Here is the question. At which pressure does the Poisson's ratio of ZnSe (zinc blende) reach 0.3475, within 0.0020? We answer it with PBEsol calculations in Quantum ESPRESSO. The catch is that runs exist for 0, 1, 2 and 4 GPa and for nothing in between.

The first run is at 0 GPa. It gives 0.3089.
At the extreme setting used first, the computed value is too low. The remaining settings lie on a single side, and 2 GPa is taken next. It gives 0.3304.
Draw a straight line through the last two runs. It hits the target at about 3.6 GPa. The nearest setting we can use is 4 GPa, and it gives 0.3479.
That is close enough to the target. The search took three runs.